Search over biaxial strain in the (001) plane for a target volume per atom of Ba2ScTaO6 (P4/mmm)

It is to be determined at which biaxial strain in the (001) plane the volume per atom of Ba2ScTaO6 (P4/mmm) is 13.547 Å³, with a tolerance of 0.030 Å³. r2SCAN calculations in the unnamed code are used for this. Calculations can be carried out only at the following settings: -3.6, -2.4, -1.2 and 0 %.

A first run was made at 0 %, giving 14.010 Å³. It is known that stretching a crystal usually gives it more volume. As the current value is too high, −1.2 % is chosen for the next run, and a value of 13.784 Å³ is obtained.

The linear estimate based on the last two runs is about −2.5 %. Since −2.4 % is the nearest available setting, it was chosen, giving 13.566 Å³. The result lies within the tolerance of the target, and no further runs are made. In total, three runs were required.

All completed runs are given in the following table, listed in the order in which they were made.

```
strain (%)	volume per atom (Å³)
0	14.010
-1.2	13.784
-2.4	13.566
```